The task is to find the pressure at which Cd4Te2SeS (Pm) has a volume per atom of 29.05 Å³, give or take 0.10 Å³. We use LDA in CP2K 2026.2 and try one setting after another. Only 0, 1, 2 and 4 GPa are available as settings for the runs, and any answer must be chosen from among them.

At 0 GPa, the starting point of the search, the result is 29.64 Å³. Because the current value is too high, we need to push it the other way. Here a basic physical fact helps: pressure lowers the volume per atom. Following it, we choose 1 GPa and obtain 29.08 Å³. That result is close enough to the target, 29.05 Å³, and the search ends after two runs.